At which biaxial strain in the (001) plane does the volume per atom of Ti3PtSi4 (Pm) reach 15.25 Å³, within 0.02 Å³? Calculations with PBE in CP2K answer this. Values are available at -1.5, 0, +1.5 and +3 %. Other settings have no entries.

At 0 %, the first run gives 14.98 Å³.

The last value was too low. It is known that stretching a crystal usually gives it more volume. The next run therefore uses +3 %, and the result is 15.24 Å³. The result is within the tolerance, so no further run is needed.